We seek the thickness of a film with (100) faces at which CoCu (C2/m) has a maximum atomic spin moment of 1.692 μB, to within 0.003 μB. The answer comes from PBE calculations run in VASP. Runs can be carried out at 4.1, 8.2, 12.3 and 16.5 Å, and at no other setting.

Starting at 4.1 Å, the calculation returns 1.764 μB. The first run used an extreme setting, and its value was too high. Only settings on one side therefore remain. The next run uses 12.3 Å. It gives 1.692 μB. This lies within the tolerance of the target, and the search ends.